# The lattice parameter a of crystals with the cubic perovskite structure: finding a suitable crystal

The problem is to find which of 11 crystals with the cubic perovskite structure has a lattice parameter a of 4.973 Å, within 0.070 Å. The lattice parameter a is calculated with PBE in VASP, for one candidate at a time.

Each candidate's mean atomic mass is known already, and the table below lists it.

| candidate | mean atomic mass (u) |
|---|---|
| CsSnI3 | 126.46 |
| BeHF3 | 13.40 |
| KAlAs3 | 58.17 |
| CsSnBr3 | 98.27 |
| CrCdB3 | 39.37 |
| BaAgF3 | 60.44 |
| BaCeO3 | 65.09 |
| PtHBr3 | 87.16 |
| ScBiTe3 | 127.35 |
| NaFeCl3 | 37.04 |
| CrInF3 | 44.76 |

The choice is guided by a tendency seen in earlier results for crystals with the cubic perovskite structure: a higher mean atomic mass mostly goes with a larger lattice parameter a. Starting with ScBiTe3, we obtain 5.537 Å. The result exceeds the target. We therefore turn to CsSnBr3, whose mean atomic mass is lower at 98.27 u, and obtain 5.897 Å. The result for CsSnBr3 has moved away from the target, contrary to the rule of thumb. Evidently the mean atomic mass is not all that determines the outcome. The search continues. Since the value is too high, the next candidate should have a lower mean atomic mass. We choose KAlAs3 (58.17 u), which gives 5.007 Å. This meets the requirement, and the search is complete after three runs.